## Identification of a crystal with a given band gap among crystals of space group R-3 that contain oxygen

Among 8 crystals of space group R-3 that contain oxygen, one with a band gap of 4.33 eV, within 0.10 eV, was sought. The band gap was calculated for one candidate at a time with the unnamed code at the PBEsol level.

The candidates are listed below together with their formation energy, taken from earlier calculations.

| candidate | formation energy (eV/atom) |
|---|---|
| Y2CdSiO6 | -2.82 |
| Y2ZnNiO6 | -2.33 |
| Lu6AlGaO12 | -3.33 |
| SnPbB2O6 | -2.02 |
| La2CoCuO6 | -2.22 |
| Li2NbVO6 | -2.42 |
| Ca2ScBiO6 | -2.50 |
| La2ScAlO6 | -3.49 |

Earlier results for crystals of space group R-3 that contain oxygen show that those with a higher formation energy mostly have a smaller band gap. This is used to guide the choice of candidates.

The calculations began with Y2ZnNiO6, whose band gap came out as 1.29 eV. A result below the target was obtained, so Lu6AlGaO12 was selected, having a lower formation energy of -3.33 eV/atom. The calculation gave 3.92 eV. A linear estimate from the last two results placed the target at a formation energy of about -3.49 eV/atom. The nearest candidate left was La2ScAlO6 (-3.49 eV/atom), which gave 4.34 eV. The target of 4.33 eV is thus met within the tolerance, and the search is concluded after three runs.